For MnFe2 (Fmmm), the biaxial strain in the (001) plane giving a Fermi velocity of 3.377 ×10⁵ m/s within 0.020 ×10⁵ m/s is located with PBEsol calculations in VASP 6.6.1. Calculations can be carried out only at -4.5, -3, -1.5 and 0 %.

At 0 %, a value of 3.037 ×10⁵ m/s is obtained. With the end of the range already tried and found too low, the remaining settings all lay on one side. Of these, -3 % was chosen next. It gave 3.290 ×10⁵ m/s. A linear estimate from the last two runs puts the target near -4.0 %. At -4.5 %, the closest setting available, 3.370 ×10⁵ m/s is obtained. This result lies within the tolerance of the target value, so no further runs were made.